We have 13 crystals of space group Pm-3m. We want one with a density of 3.626 g/cm³, give or take 0.300 g/cm³. Each candidate is calculated separately with PET-OMat-S in UPET. Before any run, we have the mean atomic mass of each candidate. It is listed below.

\begin{tabular}{lr}
\hline
candidate & mean atomic mass (u) \\
\hline
YTi3N4 & 36 \\
Lu3InC & 130 \\
Ca3CdF8 & 32 \\
Ni3HgC & 78 \\
HgPb3Te4 & 167 \\
Y3TlC & 97 \\
Co3PbN & 80 \\
Hf3NbO8 & 63 \\
YB6 & 22 \\
AlFe3B & 41 \\
Na3LiCl4 & 27 \\
Al4As3P & 45 \\
ScHfCo2 & 85 \\
\hline
\end{tabular}

Among crystals of space group Pm-3m, earlier results link the two properties. A higher mean atomic mass mostly comes with a higher density. That guides the next choice. First up is Na3LiCl4, which gives 2.070 g/cm³. That is too low. So we want a crystal whose mean atomic mass is higher. We take Al4As3P, with a mean atomic mass of 45 u. It gives 4.182 g/cm³. The last two results define a straight line. That line reaches the target near a mean atomic mass of 40 u. So we take AlFe3B, at 41 u, and get 6.192 g/cm³. With AlFe3B, we got further from the target. The rule of thumb did not hold here. The mean atomic mass clearly is not the whole story. Since the value exceeds the target, a candidate with a lower mean atomic mass is chosen, namely Ca3CdF8 (32 u). The calculation yields 3.813 g/cm³. This meets 3.626 g/cm³ within the tolerance. So the search has found its crystal.